## YSe (rock salt): c-axis Drude plasma energy as a function of biaxial strain in the (001) plane

The question addressed was at what biaxial strain in the (001) plane the c-axis Drude plasma energy of YSe (rock salt) would be 6.62 eV, with a tolerance of 0.01 eV. It was answered by a series of PBEsol calculations in Quantum ESPRESSO 7.5. Runs were possible only at the following settings: -2, -1, +1 and +2 %.

A first calculation was carried out at +1 % and gave 6.50 eV. The result fell short of the target. With only one run, the direction of change was not yet known, so a further run was made at -1 %, which gave 6.57 eV.

From a linear estimate based on the last two runs, the target was expected at about -2.4 %. The next run, at -2 %, gave 6.62 eV. This value satisfied the tolerance set for the target, and the search finished after three runs in total.